This search covered 14 crystals of space group R-3m that contain zinc and sought a maximum zone-centre phonon frequency without LO shift of 150.10 cm⁻¹, within 20.00 cm⁻¹. Each candidate was calculated individually with MACE-MPA-0 using MACE 0.3.16.

For each candidate, the bulk modulus had been obtained in earlier calculations. These values are shown below.

```
candidate   bulk modulus (GPa)
Mg3ZnGe2O8                 158
Mg3ZnO4                    154
Mg3Zn2O5                   159
Zn12WMo                    130
Sc3Zn2GaO8                 162
Th2Zn17                     91
Ca8ZnSnO10                 109
MgZnSe2                     67
Ca3ZnO4                    117
ZnNiSe2                     85
Zn2AlGa3O8                 170
CaLa2HfZn4                  50
Eu2ZnAl3                    52
ZnPbTe2                     45
```

Previous results on crystals of space group R-3m that contain zinc showed the bulk modulus and the maximum zone-centre phonon frequency without LO shift mostly rising together, those with a higher bulk modulus having a higher maximum zone-centre phonon frequency without LO shift. This guided the search. The first candidate was MgZnSe2, with a calculated maximum zone-centre phonon frequency without LO shift of 247.46 cm⁻¹. The result exceeded the target, so a candidate with a lower bulk modulus was calculated next. For ZnPbTe2, with 45 GPa, the result was 111.88 cm⁻¹. To raise the result, we selected Eu2ZnAl3, whose bulk modulus of 52 GPa was higher, and obtained 264.80 cm⁻¹. The value lay above the target, and the search moved to a lower bulk modulus. The candidate CaLa2HfZn4, with a bulk modulus of 50 GPa, gave 152.53 cm⁻¹. This crystal was therefore identified as the one sought, and the search ended after four runs.